At which pressure does the lattice parameter c of TiSnPb2O6 (P4/mmm) reach 4.070 Å, within 0.005 Å? We answer this with CHGNet 0.3.0 calculations in the chgnet package. The available settings are 0, 3, 6, 9 and 12 GPa, and no others can be used for a run.

The starting run at 0 GPa comes out at 4.079 Å. So far the result is too high. We know that pressure usually shortens the lattice parameters, and this tells us which side to move to. The next setting is 6 GPa, and it gives 4.029 Å. The target lies between the results at 0 GPa and 6 GPa, so we try 3 GPa, which lies between them. It gives 4.054 Å. The target of 4.070 Å falls between the results for 0 GPa and 3 GPa, but both miss it by more than the tolerance. Of the two, 0 GPa is closer, giving 4.079 Å. Interpolating linearly between them, we would reach 4.070 Å at about 1.1 GPa.

The following table summarises the runs discussed so far, from first to last.

```
pressure (GPa),c (Å)
0,4.079
6,4.029
3,4.054
```